Search for a target Fermi velocity among crystals that contain manganese

Among 16 crystals that contain manganese, a crystal with a Fermi velocity of 2.89 ×10⁵ m/s, within 0.20 ×10⁵ m/s, is sought. Candidates are calculated one after another with PBE, using VASP 6.6.1.

The table below lists the mean nearest-neighbour distance of each candidate, as obtained in earlier calculations.

| candidate | mean nearest-neighbour distance (Å) |
|---|---|
| Mn2ZnPd (P4/mmm) | 2.663 |
| MnNi2P (Heusler) | 2.466 |
| MnFePt2 (Pmmm) | 2.701 |
| MnCrSe2 (P4/mmm) | 2.676 |
| MnAlAu2 (Heusler) | 2.765 |
| MnCoNi2 (Pmmm) | 2.479 |
| MnW3 (R-3m) | 2.686 |
| MnCuS2 (R-3m) | 2.491 |
| MnAlNiAg (P4mm) | 2.569 |
| MnSe (NiAs type) | 2.676 |
| MnCoB2 (Amm2) | 1.972 |
| Mn3Ga (I4/mmm) | 2.590 |
| MnCoNiSi (F-43m) | 2.454 |
| Mn3Pt (Cu3Au type) | 2.575 |
| MnAlPtSn (F-43m) | 2.831 |
| MnAuSn (half-Heusler) | 2.759 |

Among crystals that contain manganese, earlier results indicate that a larger mean nearest-neighbour distance mostly goes with a higher Fermi velocity. The search uses this as a guide. The first crystal taken up is MnCoB2, and its Fermi velocity is found to be 2.19 ×10⁵ m/s. To bring the result up, a candidate with a larger mean nearest-neighbour distance is needed. The next calculation is for MnCoNiSi, with a mean nearest-neighbour distance of 2.454 Å, and gives 2.93 ×10⁵ m/s. This crystal is therefore the one sought, and the search ends here.